## Search over biaxial strain in the (001) plane for the target volume per atom of CaH2CClO3 (C2/m)

At which biaxial strain in the (001) plane does the volume per atom of CaH2CClO3 (C2/m) reach 11.42 Å³, within 0.03 Å³? We answer this with PBEsol calculations in VASP 6.6.1. Only the settings -2, -1, 0, +1 and +2 % are available for runs.

The first run, at +1 %, gives 11.69 Å³. The current result is too high, and stretching a crystal usually gives it more volume. The next run therefore uses 0 % and yields 11.55 Å³. From a linear estimate on the last two points, the target lies at about -0.9 %. The run at the nearest setting, -1 %, gives 11.42 Å³. With the result inside the tolerance around the target of 11.42 Å³, the search finishes after three runs.